We're looking through 16 crystals that contain zinc for a band gap of 1.383 eV, with a tolerance of 0.100 eV. The band gap of each candidate is calculated with LDA in GPAW 26.7.0 as we go. For the structures, we used ones already relaxed with PBEsol, a separate method from the one used here.

The table gives the mean atomic mass for all the candidates, known beforehand.

| candidate | mean atomic mass (u) |
|---|---|
| Zn2BeSeS2 (Imm2) | 47 |
| ZnCdSiTe4 (I-4) | 102 |
| Hf3Zn2Ga3Co (P-6) | 104 |
| NaZnSb (P4/nmm) | 70 |
| MgZn3O4 (P3m1) | 36 |
| ZnCd2Sn3O6 (Cm) | 62 |
| Sr2ZnWO6 (P2_1/c) | 52 |
| Zn6Cd2Se3S5 (P3m1) | 63 |
| ZnPb2Te2S (P-3m1) | 128 |
| Zn4SiGeO8 (P3m1) | 35 |
| ZnCo3Au3Pd (P4mm) | 117 |
| Zn2GaAgO4 (P2/m) | 47 |
| Rb4ZnP2 (R-3m) | 67 |
| MgZn2CdSe4 (Cm) | 73 |
| Zn3SeS2 (P3m1) | 57 |
| Rb2ZnCdH4I6O2 (P1) | 72 |

Going by earlier results for crystals that contain zinc, those whose mean atomic mass is higher mostly have a band gap that is smaller. That steers the next pick.

First up is ZnPb2Te2S, at 0.000 eV. The result lies below the target. The next candidate therefore has a lower mean atomic mass, namely ZnCdSiTe4 at 102 u, and gives 1.377 eV. So the search is over, since this crystal is the one being looked for.